We want to know at which pressure the lattice parameter a of NiSb2O6 (P-31m) comes to 5.203 Å, allowing 0.002 Å either way. PET-OMat-S calculations in UPET will tell us. The available runs cover 0, 1.5, 3, 4.5 and 6 GPa, and no other settings.

At 6 GPa, the first calculation gives 5.181 Å. We move to 3 GPa, since the value so far is too low and pressure usually shortens the lattice parameters. This run gives 5.203 Å. We are within the tolerance now, so the search stops here after two runs.